For GeSn2C (P-4m2), the lattice parameter c is to be brought to 5.6238 Å, within 0.0060 Å, by choice of pressure. Each run is a calculation with PBE in VASP. Runs can be carried out at 0, 2, 4 and 6 GPa and at no other setting.

Starting at 0 GPa gives 5.7483 Å. The current result is too high. It is known that pressure usually shortens the lattice parameters. The search therefore moves to 2 GPa, which yields 5.6998 Å. A line through the last two points meets the target at about 5.1 GPa. The run at 6 GPa, the nearest setting, yields 5.6201 Å. With 5.6201 Å at 6 GPa, the condition is fulfilled after three runs.